I want to find which of 11 crystals that contain zirconium has a band gap of 1.680 eV, within 0.100 eV. I calculate the band gap one candidate at a time with vdW-DF in SIESTA.

I list the mean nearest-neighbour distance of each candidate here, as known from earlier calculations.

```
candidate,structure,mean nearest-neighbour distance (Å)
CaZrSeC,P3m1,2.2958
Ba2ZrTiO6,P4/mmm,2.2178
Zr2N2O,I4/mmm,2.0670
Mg2ZrTiO6,Fm-3m,2.1313
Ca2ZrO4,I4/mmm,2.1185
ZrSi2,Cmcm,2.6179
Ba2SrZrTi2O9,Cmmm,2.1857
Zr2HfSnO8,P-42m,2.1039
Ca2ZrTiO6,Fm-3m,2.1543
ZrCO4,I4_1/amd,1.5523
ZrN,rock salt,2.3226
```

Among crystals that contain zirconium, a larger mean nearest-neighbour distance has mostly gone with a smaller band gap in earlier results, so I let that guide which candidate to try.

Starting with Ca2ZrTiO6, I obtain a band gap of 2.413 eV.

Too high, so I move to a larger mean nearest-neighbour distance and pick ZrN (2.3226 Å). The result is 0.000 eV.

Going by a straight line through the last two results, the target lies near a mean nearest-neighbour distance of 2.2054 Å. The closest remaining candidate is Ba2ZrTiO6, at 2.2178 Å, which gives 1.731 eV.

The result is close enough to 1.680 eV, which makes this the crystal I was after.